The biaxial strain in the (0001) plane at which the band gap of ZnS (P6_3mc) attains 2.638 eV, to within 0.020 eV, is to be determined. For this purpose, calculations are carried out with r2SCAN using VASP 6.6.1. The settings open to calculation are restricted to -1.5, 0, +1.5 and +3 %.

The search is begun at 0 %, where 2.757 eV is obtained. The result lies above the target, and one run does not indicate the direction of change. A second run is therefore made at -1.5 %, giving 2.780 eV.

The last step went in the wrong direction, so the next run is made at +1.5 %, on the other side. It gives 2.625 eV. The deviation from the target of 2.638 eV is within the tolerance, so the search stops here, after three runs in all.

A summary of every run described so far is provided below, with the runs listed in the order in which they were made.

```
strain (%),band gap (eV)
0,2.757
-1.5,2.780
1.5,2.625
```